For BaPb3 (R-3m), the share of Pb replaced by Ge is varied until the mean nearest-neighbour distance comes to 2.8716 Å within 0.0200 Å. Runs use UPET with PET-OMAD-S. Calculations can be run at 0, 22.2, 66.7, 77.8 and 100 % and at no other settings.

Starting at 77.8 %, the result is 2.9114 Å. To find the direction from a result that is too high, a second run is made at 22.2 %, giving 3.1742 Å. The last step went the wrong way, so the next run is at 100 %, on the other side. It gives 2.8576 Å. This meets the target 2.8716 Å within the tolerance. The search ends here, after three runs.